**Finding the pressure at which ZnSe (wurtzite) reaches a given band gap**

I looked for the pressure at which the band gap of ZnSe (wurtzite) comes to 2.917 eV, within 0.009 eV, using mBJ in VASP 6.6.1. These values rest on structures relaxed with PBEsol. The setup allows runs at 0, 1, 2, 3 and 4 GPa and at no other settings.

Run one, at 1 GPa: 2.974 eV.

Too high. One point does not tell which way to move, so the next run is at 2 GPa and gives 3.026 eV.

A linear estimate through the last two runs gives about -0.1 GPa. 0 GPa is the nearest setting there, with 2.921 eV.

That is within the tolerance of the target, so the search ends here.